The search covers 11 crystals of space group Pmm2 and seeks a maximum zone-centre phonon frequency without LO shift of 515.9 cm⁻¹, within 10.0 cm⁻¹. Each step is one PET-OMAD-S calculation in UPET 0.3.1. Known beforehand is the mean atomic mass of every candidate:

<table>
<tr><th>candidate</th><th>mean atomic mass (u)</th></tr>
<tr><td>Ta2W2Si3Ge</td><td>110.81</td></tr>
<tr><td>ZrHfSiGe</td><td>92.61</td></tr>
<tr><td>Al3Ag3AuSb</td><td>90.41</td></tr>
<tr><td>Al2In2P3N</td><td>48.82</td></tr>
<tr><td>BeCdSeS</td><td>58.11</td></tr>
<tr><td>CdPbTeS</td><td>119.82</td></tr>
<tr><td>Ta2SiGe</td><td>115.65</td></tr>
<tr><td>KScTeS</td><td>60.93</td></tr>
<tr><td>Al2InBSb4</td><td>83.33</td></tr>
<tr><td>GePbTeS</td><td>109.87</td></tr>
<tr><td>BeCdTeSe</td><td>82.00</td></tr>
</table>

The choice uses a trend from earlier results for crystals of space group Pmm2: where the mean atomic mass is higher, the maximum zone-centre phonon frequency without LO shift is mostly lower.

1. First candidate: ZrHfSiGe, with 340.6 cm⁻¹.
2. Since the value is too low, the next candidate has a lower mean atomic mass: KScTeS, with 60.93 u. Result: 314.5 cm⁻¹.
3. KScTeS does not follow the guide, as its result moved away from the target. So more than mean atomic mass matters, and the search continues. Since the value is too low, the next candidate has a lower mean atomic mass: Al2In2P3N, with 48.82 u. Result: 627.2 cm⁻¹.
4. Drawing a straight line through the last two results gives a mean atomic mass of about 53.13 u. The closest remaining crystal is BeCdSeS, at 58.11 u, with 513.8 cm⁻¹.

This matches the target of 515.9 cm⁻¹, so this crystal is the one sought. The search ends after four runs.